Finding the pressure that gives TiTaMoC3 (P3m1) a target mean nearest-neighbour distance

This section searches for the pressure at which TiTaMoC3 (P3m1) has a mean nearest-neighbour distance of 2.1575 Å, within 0.0020 Å. The runs use vdW-DF3-opt2 in Quantum ESPRESSO 7.5. At present, the runs are limited to 0, 4, 8, 12 and 16 GPa.

The search opens with a run at 16 GPa, which gives 2.1451 Å. So far the result is too low, and pressure usually brings the atoms closer together. This points to 8 GPa as the next setting. It gives 2.1617 Å. Between 8 GPa and 16 GPa the value passes the target. A run at 12 GPa, in that range, gives 2.1532 Å. Although the target of 2.1575 Å lies between the results for 8 GPa and 12 GPa, no available setting reaches it within the tolerance. These two settings are neighbours. The closest result belongs to 8 GPa, at 2.1617 Å, and interpolating linearly gives about 10.0 GPa for the target.